Goal of this workflow: among 16 crystals of three elements, find one whose band gap is within 0.200 eV of 4.027 eV. The candidates are calculated one at a time in the unnamed plane-wave code at the B3LYP level. Structure relaxation was done in an earlier step, using PBE.

The following table gives the mean atomic mass of each candidate, known before the search starts.

| candidate | mean atomic mass (u) |
|---|---|
| Si2Ge3Sn (Cc) | 65.46 |
| ScBO3 (R-3c) | 20.75 |
| CaCrO4 (I4_1/amd) | 26.01 |
| HfTiO4 (C2/m) | 48.39 |
| Al5AsP4 (R3m) | 33.37 |
| NiCO3 (R-3c) | 23.74 |
| Cu2GeS3 (Cc) | 49.32 |
| In2SbAs (P-4m2) | 106.58 |
| In2Si2O7 (C2/m) | 36.16 |
| ScBS3 (R-3c) | 30.39 |
| MnCO3 (R-3c) | 22.99 |
| HfSi6C7 (R3m) | 30.79 |
| CdSnO3 (Cm) | 55.82 |
| YSc2N3 (Cmcm) | 36.81 |
| Na2SO4 (Cmcm) | 20.29 |
| Si6PbC7 (R3m) | 32.84 |

Earlier results for crystals of three elements show that those with a higher mean atomic mass mostly have a smaller band gap. This guides which candidate to try next.

The first candidate is Al5AsP4, and its band gap comes out at 2.665 eV. Too low, so we pick a candidate with a lower mean atomic mass. Na2SO4 has 20.29 u and gives 6.992 eV. A linear estimate from the last two results points to a mean atomic mass of roughly 29.25 u. We take ScBS3, at 30.39 u the nearest one left, and obtain 2.757 eV. The last two results, joined by a straight line, point to a mean atomic mass near 27.36 u. Running CaCrO4, whose mean atomic mass of 26.01 u is the nearest among those left, gives 3.938 eV. This crystal meets the target within the tolerance. The search took four runs in total.